In this exercise we look for the biaxial strain in the (0001) plane at which MoSe2 (P6_3/mmc) has a volume per atom of 19.407 Å³, within 0.060 Å³. The calculations are done with PBE+D3(BJ) in VASP 6.6.1. Only the settings -2, -1, 0, +1 and +2 % are open to calculation, so the search proceeds over this list alone.

Our first run is made at 0 %, and it gives 19.737 Å³. So far the value is too high. Since stretching a crystal usually gives it more volume, the next setting should lie on the side that corrects this, and we therefore try −2 %, which gives 19.117 Å³. Drawing a straight line through the last two results, we expect the target near −1.1 %. We therefore run at −1 %, the closest setting available, and obtain 19.427 Å³. This falls within the tolerance, and with it the search ends after three runs in all.

The table below lists all the runs described above, in the order in which they were made.

| strain (%) | volume per atom (Å³) |
|---|---|
| 0 | 19.737 |
| −2 | 19.117 |
| −1 | 19.427 |